Among 10 films with (110) faces that contain nitrogen, which one has an ionisation energy of 5.28 eV, within 0.10 eV? Calculations with PBE in VASP check one candidate at a time. Earlier calculations give the mean nearest-neighbour distance of each candidate. The table lists them.

```
candidate         crystal structure                     film  mean nearest-neighbour distance (Å)
NbN(110)                     I4_1md                    7.2 Å                                2.140
YSc2GaN4(110)                     –  10 Å, Ga at the surface                                2.166
YSc2InN4(110)                     –  10 Å, In at the surface                                2.253
NbNO(110)                    I4_1md                    7.0 Å                                1.883
GaInN2(110)                   I-42d                    5.1 Å                                1.952
ScN(110)                  rock salt                   16.0 Å                                2.170
GaN(110)                zinc blende                    9.6 Å                                1.925
InAlN2(110)                   I-42d                   10.1 Å                                1.935
In3P2N(110)                       –   13 Å, N at the surface                                2.380
YSc2AlIn2N6(110)                  –  10 Å, Al at the surface                                2.116
```

The rule for films with (110) faces that contain nitrogen is simple. A larger mean nearest-neighbour distance mostly comes with a lower ionisation energy. So mean nearest-neighbour distance guides the search. The first candidate is YSc2GaN4(110). Its ionisation energy comes out as 4.72 eV. This is too low, so we need a smaller mean nearest-neighbour distance. YSc2AlIn2N6(110) has 2.116 Å. Its result is 4.44 eV. The rule of thumb did not hold for YSc2AlIn2N6(110). Its result moved away from the target. The mean nearest-neighbour distance is not all that counts. The search goes on. Since the result is too low, we go to a smaller mean nearest-neighbour distance: GaInN2(110), at 1.952 Å, gives 5.17 eV. From the last two results, a straight line points to a mean nearest-neighbour distance near 1.927 Å. GaN(110) is nearest among the rest, at 1.925 Å. It gives 5.76 eV. The value is too high. A larger mean nearest-neighbour distance should help, so we try InAlN2(110) (1.935 Å). It gives 5.29 eV. The search ends with InAlN2(110). Its value of 5.29 eV meets the target.